Problem: from 11 crystals that contain phosphorus, find a crystal with an effective electron mass of 0.353 mₑ (tolerance 0.010 mₑ). The effective electron mass is computed with LDA in VASP for one candidate at a time. The minimum direct gap of each candidate is known from earlier calculations and is listed below.

| candidate | structure | minimum direct gap (eV) |
|---|---|---|
| Ga5As3P2 | I-4m2 | 1.00 |
| LuZn3As2P | P-6m2 | 0.70 |
| AlInP2 | P3m1 | 1.57 |
| Pb3AsPO8 | R3m | 3.19 |
| Al3In3As5P | P3m1 | 0.51 |
| AlGaIn2As2P2 | Pmm2 | 0.75 |
| B6P | R-3m | 2.47 |
| GaBSbP | P3m1 | 0.87 |
| AlIn2AsP2 | Imm2 | 1.03 |
| GaIn5P6 | Pm | 0.62 |
| GaB2PN2 | P3m1 | 1.34 |

Among crystals that contain phosphorus, earlier results show a common trend: the larger the minimum direct gap, the larger the effective electron mass, in most cases. This trend directs the search. We start with AlGaIn2As2P2, which gives 0.068 mₑ. The last value is too low. Choosing a larger minimum direct gap leads to AlInP2, with a minimum direct gap of 1.57 eV, which gives 0.349 mₑ. This matches the target of 0.353 mₑ within the tolerance. The crystal sought has been found.